# Pressure as a control on the lattice parameter a of ZrN (rock salt)

The aim is to find the pressure at which ZrN (rock salt) attains a lattice parameter a of 4.5997 Å, to within 0.0020 Å. Calculations with SevenNet-l3i5 in SevenNet provide the answer. Only the settings 0, 2.5, 5 and 7.5 GPa enter the calculations, so the answer must come from among them.

The search starts at 0 GPa, where the result is 4.6146 Å. The value so far is too high. Since pressure usually shortens the lattice parameters, the search moves to 5 GPa, which gives 4.5840 Å. A linear estimate places the target at about 2.4 GPa. Taking the nearest available setting, 2.5 GPa, we obtain 4.5989 Å. This meets the target of 4.5997 Å within the tolerance, so no further runs are needed.

All of these runs appear in the following table, in the order in which they were carried out.

```
pressure (GPa)   a (Å)
0               4.6146
5               4.5840
2.5             4.5989
```